Among 11 crystals of space group Fm-3m, a crystal with an effective electron mass of 0.554 mₑ is sought, within a tolerance of 0.009 mₑ. Each candidate is calculated in turn, with mBJ in VASP 6.6.1. The geometries were not relaxed in these calculations but taken from an earlier relaxation with PBEsol. For each candidate, the minimum direct gap is available from earlier work and is summarised here.

\begin{tabular}{lr}
\hline
candidate & minimum direct gap (eV) \\
\hline
K2NbBiO6 & 1.15 \\
TaAlGe2O6 & 2.89 \\
YTaGe2O6 & 2.22 \\
Ba2MgSO6 & 3.22 \\
Cs2InAgCl6 & 2.27 \\
Mg2ZrSnO6 & 3.23 \\
Sr2MgSO6 & 3.95 \\
Ca2MgSO6 & 4.58 \\
ZrGe2SnO6 & 2.58 \\
LuTaGe2O6 & 2.38 \\
MgZnTl2H6 & 2.37 \\
\hline
\end{tabular}

The choice is guided by a trend seen in earlier results for crystals of space group Fm-3m: where the minimum direct gap is larger, the effective electron mass is mostly larger as well.

Starting with YTaGe2O6, the result was 0.367 mₑ. The result falls short of the target. The next candidate is therefore Sr2MgSO6, whose minimum direct gap is larger at 3.95 eV. Its result was 0.504 mₑ. A linear estimate from the last two results placed the target at a minimum direct gap of about 4.58 eV. The nearest candidate left was Ca2MgSO6 (4.58 eV), which gave 0.551 mₑ. The result matches the target of 0.554 mₑ, so this is the crystal that was looked for. The search took three runs.